To find the share of Ga replaced by Al at which GaAs (zinc blende) has a density of 4.307 g/cm³ (within 0.070 g/cm³), I ran PBE calculations in Quantum ESPRESSO 7.5. Only 0, 25, 50, 75 and 100 % are available as settings for the runs.

A first calculation at 25 % returns 4.696 g/cm³. That is too high, and one run does not show which way to go, so the second run is at 50 %. It gives 4.332 g/cm³. This is close enough to 4.307 g/cm³, and the search ends after two runs.